Calculations with optB88-vdW in CP2K were used to find the share of Br replaced by Cl that brings the volume per atom of Cd3Br4F2 (I4/mmm) to 28.85 Å³ within 0.10 Å³. The computed settings are restricted to 0, 25, 50, 75 and 100 %.

The initial calculation at 50 % yields 29.25 Å³. Too high. With only one run, the direction is unknown, so 25 % was tried next. The result is 30.02 Å³.

The direction of the last step was wrong. Reversing it, the run at 100 % gives 27.94 Å³. The last two results, connected by a straight line, meet the target at about 67 %. At 75 %, the closest available setting, the result is 28.55 Å³. The results at the neighbouring settings 50 % and 75 % enclose the target of 28.85 Å³, and both miss it by more than the tolerance. The closest value, 28.55 Å³, belongs to 75 %. Linear interpolation places the target near 64 %.